Which strain along [1-100] under uniaxial stress yields the wanted mean nearest-neighbour distance for ZnSe (P6_3mc)

Task: find the strain along [1-100] under uniaxial stress at which the mean nearest-neighbour distance of ZnSe (P6_3mc) reaches 2.445 Å, within 0.002 Å. Calculations with PET-MAD-S 1.6 in UPET 0.3.1 answer this. The available settings are -1.5, 0, +1.5 and +3 %, and nothing in between can be run.

A first calculation at 0 % returns 2.453 Å.

So far the result is too high, and stretching a crystal usually moves its atoms apart. That points to −1.5 %, which gives 2.441 Å. Between −1.5 % and 0 %, two neighbouring settings, the result passes 2.445 Å. Neither is close enough. −1.5 % is nearest, with 2.441 Å. By a straight line, the target would be reached at about −1.0 %.